For MoSiC2 (P3m1), the biaxial strain in the (11-20) plane is sought at which the density equals 5.15 g/cm³, within 0.02 g/cm³. Calculations with PBEsol, carried out in GPAW, provide the answer. The available settings are restricted to 0, +1.5, +3 and +4.5 %, and no intermediate values can be computed.

At 0 %, the starting point, the result is 5.38 g/cm³.
At this stage the result is too high. It is known that stretching a crystal usually lowers its density, and the search therefore moves to +3 %, where the value is 5.19 g/cm³.
Although the change moved toward the target, it fell short, so the search proceeds further, to +4.5 %. The result there is 5.09 g/cm³.
The search ends without a setting that satisfies the tolerance. The closest result, 5.19 g/cm³, belongs to +3 %. The target of 5.15 g/cm³ lies between the results for +3 % and +4.5 %, and a straight line between them meets it at about +3.6 %.

A complete list of the runs, arranged in the order in which they were made, is given below.

```
strain (%)  density (g/cm³)
0                      5.38
3                      5.19
4.5                    5.09
```